Calculations with optB88-vdW in SIESTA 5.4.2 were used to establish the biaxial strain in the (100) plane at which IrO2 (rutile) attained a density of 11.518 g/cm³, with a tolerance of 0.007 g/cm³. The grid of settings comprised -2.25, -1.5, -0.75 and 0 % only.

A first calculation was made at 0 % and gave 11.419 g/cm³.
The result was too low. It is known that stretching a crystal usually lowers its density. The search therefore moved to -0.75 %, and this run gave 11.465 g/cm³.
The straight line through the previous two runs crossed the target at about -1.61 %. At -1.5 %, the setting nearest to this, the value was 11.514 g/cm³.
The value was within the tolerance, and the search was complete after three runs.

The following table summarizes every run carried out for this section, in chronological order.

| strain (%) | density (g/cm³) |
|---|---|
| 0 | 11.419 |
| -0.75 | 11.465 |
| -1.5 | 11.514 |